The search determines the biaxial strain in the (010) plane at which the minimum direct gap of Li5AgCl6 (C2/m) reaches 3.953 eV to within 0.005 eV, using vdW-DF-C09 calculations in SIESTA. Structural relaxation preceded the calculations and was done with LDA. Results are available solely for -2, -1, 0, +1 and +2 %.

Initially, at 0 %, the value is 3.929 eV.

This is too low, and the direction is not yet known, so a second run is made at +2 %, giving 3.869 eV.

A straight line through the last two runs reaches the target at about -0.8 %, and the nearest available setting, -1 %, gives 3.953 eV.

The result matches the target of 3.953 eV within the tolerance, so the search ends after three runs.